### Finding the right pressure for a chosen volume per atom in V (diamond)

For V (diamond), the aim is a volume per atom of 18.38 Å³, within 0.20 Å³. The question is what pressure gets there, and PBE calculations in the unnamed plane-wave code answer it. Runs are possible at -2, -1, 0, 0.3, 0.7, 1.5, 3, 5, 7.5 and 10 GPa, and at no other settings.

A first calculation is made at 1.5 GPa. It returns 19.94 Å³. The result so far is too high, and physics points the way: pressure lowers the volume per atom. Moving accordingly to 3 GPa gives 19.50 Å³. A linear estimate puts the target at about 6.82 GPa. With 7.5 GPa as the closest available setting, the calculation returns 18.37 Å³. Close enough: the search is complete.